Locating a chosen work function among films with (100) faces that contain nickel

Among 10 films with (100) faces that contain nickel, we look for one whose work function comes to 4.107 eV, allowing 0.020 eV. The work function is obtained with PBE in GPAW, candidate by candidate. Values of the mean nearest-neighbour distance, known from earlier calculations, are available for all candidates and are gathered below.

\begin{tabular}{lrrr}
\hline
candidate & crystal structure & film & mean nearest-neighbour distance (Å) \\
\hline
Co2NiSi6(100) & Immm & 3.8 Å & 2.3035 \\
NiRuGe2(100) & P2\_1 & 4.8 Å & 2.4287 \\
NiGe(100) & Pnma & 5.4 Å & 2.3555 \\
NiPdSiGe(100) & Pmn2\_1 & 6.8 Å & 2.3436 \\
NiPdGe2(100) & Pmn2\_1 & 5.3 Å & 2.3837 \\
NiSi(100) & Pnma & 10.4 Å & 2.2870 \\
Ni2SiGe(100) & Pmn2\_1 & 10.2 Å & 2.3006 \\
ZnAl2Ni(100) & P2\_1/m & 6.2 Å & 2.5116 \\
NbAl2Ni(100) & I-4m2 & 3.8 Å & 2.5383 \\
VCo2NiSi2(100) & Pmn2\_1 & 3.6 Å & 2.2136 \\
\hline
\end{tabular}

In the search that follows, one guide is the trend seen earlier for films with (100) faces that contain nickel: where the mean nearest-neighbour distance is larger, the work function is mostly smaller. The first candidate is NiRuGe2(100), whose work function comes out at 4.464 eV. This is too high, so a crystal with a larger mean nearest-neighbour distance comes next: NbAl2Ni(100), with 2.5383 Å. It gives 3.931 eV. A straight line through the last two results puts the target at a mean nearest-neighbour distance of about 2.5021 Å. Of the crystals left, ZnAl2Ni(100) comes nearest, at 2.5116 Å, and gives 4.096 eV. With this result inside the tolerance, the search among the crystals stops here.